### Searching crystals of space group P-62m for a given longitudinal speed of sound

Among 11 crystals of space group P-62m, I look for one with a longitudinal speed of sound of 6.821 km/s, allowing 0.080 km/s either way. Each candidate is calculated separately with PBEsol in the unnamed code.

I do not need to calculate the mean atomic mass. It is known for all candidates and listed here.

| candidate | mean atomic mass (u) |
|---|---|
| HfIrSi | 133 |
| HfNb2Mo3N6 | 61 |
| Ta2MoN3 | 83 |
| TiTaSi | 86 |
| Ti3Nb3SiGe2 | 66 |
| Mo6As5P | 82 |
| TiPdSi | 61 |
| ZrTi5O6 | 36 |
| TiNiGe | 60 |
| Ta2VN3 | 76 |
| Sc3Al3Ga2Ni | 46 |

Earlier results on crystals of space group P-62m link a higher mean atomic mass to a lower longitudinal speed of sound in most cases, and I rely on that when picking candidates.

For TiTaSi, the first crystal I calculate, the result is 5.917 km/s. To bring the value up, I go to a crystal with a lower mean atomic mass: TiNiGe (60 u). It gives 6.291 km/s. The result lies below the target. Next I take Sc3Al3Ga2Ni, with a lower mean atomic mass of 46 u, and obtain 6.774 km/s. This candidate is the one I wanted, found after three runs.